### RuAs2 (Pnnm): mean nearest-neighbour distance against strain along [010] under uniaxial stress

At which strain along [010] under uniaxial stress does the mean nearest-neighbour distance of RuAs2 (Pnnm) reach 2.4850 Å, within 0.0010 Å? Calculations with SevenNet-l3i5 in SevenNet answer this. We can run the calculation at -1.5, -0.75, 0, +0.75 and +1.5 % only.

The calculation at -1.5 % comes first. It gives 2.4624 Å. The current value is too low. Physics tells us that stretching a crystal usually moves its atoms apart. This points to -0.75 %, which gives 2.4676 Å.

From the last two runs, a straight line puts the target at about +1.76 %. The nearest setting is +1.5 %. There we get 2.4848 Å. This is within the tolerance of the target value. We stop here after three runs.